We are looking for a crystal among 8 films that contain copper whose work function is 4.0 eV to within 0.1 eV. The work function is calculated for one candidate after another, using r2SCAN in VASP.

The table below lists the mean nearest-neighbour distance for each candidate, taken from earlier calculations.

```
candidate       crystal structure    film  mean nearest-neighbour distance (Å)
AlCuAg2(010)                   Cm   7.4 Å                                2.556
Cu2Ag(10-10)                P-3m1   7.0 Å                                2.515
NiCu5(100)                   C2/m   8.2 Å                                2.478
LaGa3Cu(100)                 I4mm   4.2 Å                                2.621
Al2CuIr(110)                 Cmme   8.6 Å                                2.505
CuIr(11-20)                  R-3m   5.3 Å                                2.497
Cu3Ge(100)                   Pmmn  10.4 Å                                2.571
ZnCuTe2(11-20)               P3m1   4.1 Å                                2.478
```

For films that contain copper, earlier results show that the mean nearest-neighbour distance and the work function mostly move in opposite directions, so that a larger mean nearest-neighbour distance goes with a smaller work function. We used this trend to pick the next candidate.

Our first choice is Cu3Ge(100), with a calculated work function of 4.8 eV. Since we are above the target, we look for a larger mean nearest-neighbour distance. For LaGa3Cu(100) it is 2.621 Å, and the result is 4.0 eV. That matches the target of 4.0 eV, and so this crystal is the one sought. The search took two runs in total.